Which of 10 crystals that contain cadmium has a bulk modulus of 49.60 GPa, within 3.00 GPa? The bulk modulus is calculated with SevenNet-0+D3(BJ) in SevenNet, one candidate at a time. Below is the volume per atom of each candidate, taken from earlier calculations.

| candidate | structure | volume per atom (Å³) |
|---|---|---|
| Be4CdSe5 | I-4m2 | 18.809 |
| InCdBiTe | R3m | 36.701 |
| ZnCdCl4 | P2/m | 23.602 |
| MgZnCd2Se4 | P3m1 | 26.467 |
| Mg4ZnCdO6 | P-3m1 | 10.081 |
| In2Cd3GeO8 | Cm | 13.862 |
| CdSe3C | R-3c | 23.064 |
| Mn2Cd2Te3Se | Cm | 30.933 |
| Zn2Cd2SeS3 | R3m | 22.973 |
| MgCdH4O4 | C2/m | 9.048 |

Earlier data on crystals that contain cadmium show that the bulk modulus is mostly lower where the volume per atom is larger. This holds for crystals that contain cadmium and directs the search. The search starts with Mn2Cd2Te3Se, which gives 44.60 GPa. This is too low, so a crystal with a smaller volume per atom is next: MgZnCd2Se4, at 26.467 Å³. It gives 49.95 GPa. This is the crystal that was looked for, and the search ends.